**Hf2CN (R-3m): the biaxial strain in the (0001) plane needed for a wanted density**

I search for the biaxial strain in the (0001) plane that brings the density of Hf2CN (R-3m) to 13.296 g/cm³ ± 0.020 g/cm³, calculating with PBEsol in VASP. The settings I can compute are limited to -1, -0.5, 0, +0.5 and +1 %.

The first run, at +0.5 %, gives 13.386 g/cm³.

So far the result is too high. Because stretching a crystal usually lowers its density, the next run used +1 %. It gives 13.293 g/cm³.

This meets the target within the tolerance, which ends the search after two runs.

Between the runs, an interpolation puts the exact value of 13.296 g/cm³ at about +0.984 %.